A crystal with a chosen minimum direct gap from among crystals that contain silicon

Which of 12 crystals that contain silicon has a minimum direct gap of 5.06 eV, within 0.20 eV? We calculate the minimum direct gap one candidate at a time with PBE in CP2K 2026.2. For each candidate, the mean nearest-neighbour distance is already known from earlier calculations:

```
candidate         mean nearest-neighbour distance (Å)
Si2Sn (I-4m2)                                    2.52
Hf3SiO8 (Immm)                                   1.92
Hf3Si3N8 (R-3m)                                  1.90
ZrHf2SiO8 (Pmm2)                                 1.98
SiO2 (C2/m)                                      1.70
Ti3Si3N8 (Pm)                                    1.79
ZrSi2GeO8 (Imm2)                                 1.82
ZrSiO4 (C2)                                      1.71
Si4PbC5 (I-4m2)                                  1.95
Li2CdSiO4 (C2/m)                                 1.92
TiSi2SnO8 (P3)                                   1.71
Sr6SiGeO2 (Imm2)                                 2.70
```

Earlier results for crystals that contain silicon show that those with a larger mean nearest-neighbour distance mostly have a smaller minimum direct gap, which guides our choice among them.

1. We start with Sr6SiGeO2, which gives 0.17 eV.
2. The result is below the target. Next is ZrSiO4, with a smaller mean nearest-neighbour distance of 1.71 Å, giving 4.94 eV.

That matches the target of 5.06 eV, so this is the crystal sought.